Among 9 crystals that contain potassium, which has a transverse speed of sound of 2.247 km/s? We accept a deviation of 0.040 km/s. The transverse speed of sound comes from PBEsol calculations in VASP 6.6.1, one candidate at a time. As a guide, here is the known mean atomic mass of every candidate.

| candidate | mean atomic mass (u) |
|---|---|
| KHCl2 (I4/mcm) | 27.75 |
| K4H3I (Pm-3m) | 35.79 |
| K2PdBr4 (P4/mmm) | 72.03 |
| KNa3H4 (Pm-3m) | 14.01 |
| K2S (antifluorite) | 36.75 |
| K2Se (antifluorite) | 52.39 |
| K2SnBr6 (Fm-3m) | 75.15 |
| KHgTe (C2/m) | 122.43 |
| KLuTe2 (R-3m) | 117.32 |

Earlier results on crystals that contain potassium show mean atomic mass and transverse speed of sound moving in opposite directions in most cases. So a higher mean atomic mass points to a lower transverse speed of sound. The first calculation, for K2SnBr6, gives a transverse speed of sound of 1.303 km/s. This lies below the target. We move to a lower mean atomic mass and pick KHCl2 (27.75 u). It gives 2.070 km/s. Assuming a straight line through the last two results, the target lies at a mean atomic mass of about 16.81 u. We pick KNa3H4, whose mean atomic mass of 14.01 u is closest, and get 3.376 km/s. The search stopped after three runs without a match. The guiding rule and the results place the wanted mean atomic mass between 14.01 u and 27.75 u. No untried crystal lies in this interval. The closest value, 2.070 km/s, belonged to KHCl2.